At which biaxial strain in the (10-10) plane does the volume per atom of MgCdS2 (P3m1) reach 24.77 Å³, give or take 0.04 Å³? Calculations with MS1 in VASP can answer that. Only -1, 0, +1 and +2 % are available as settings for the runs.

At 0 %, the first calculation comes out at 24.28 Å³. The value so far is too low. Since stretching a crystal usually gives it more volume, the next setting to try is +1 %, which gives 24.52 Å³.

The linear estimate from the last two runs is about +2.0 %. The nearest setting to that is +2 %, and the run there gives 24.76 Å³. That is within the tolerance, so the search ends here after three runs.